The minimum direct gap is to be calculated with PW91 in SIESTA, one crystal at a time, until one of 9 crystals of three elements is found with a value of 0.4 eV, within 0.1 eV. Structural relaxation was not part of these runs. It had been done before, with PBEsol.

Known values of the mean atomic mass for the candidates are as follows.

```
candidate  structure  mean atomic mass (u)
Si4SnC5          R3m                 29.11
Ga2InN3         P3m1                 49.38
Mg3ZnO4         R-3m                 25.29
Ag3SbS3          R3c                 77.36
Si4GeC5          R3m                 24.50
Si5GeN8           Pm                 23.22
Ag4BrCl3      P4/mmm                 77.22
Al5GaN6         P3m1                 24.06
Si3Ge3N8          Pm                 29.59
```

In earlier results for crystals of three elements, those with a higher mean atomic mass mostly had a smaller minimum direct gap. This trend is used to decide which candidate to try next. Candidate 1 is Si5GeN8, giving 4.2 eV. Since the value is too high, the next crystal should have a higher mean atomic mass. The choice is Ag4BrCl3, at 77.22 u, and it yields 0.4 eV. That is within the tolerance, so this is the crystal the search was meant to find.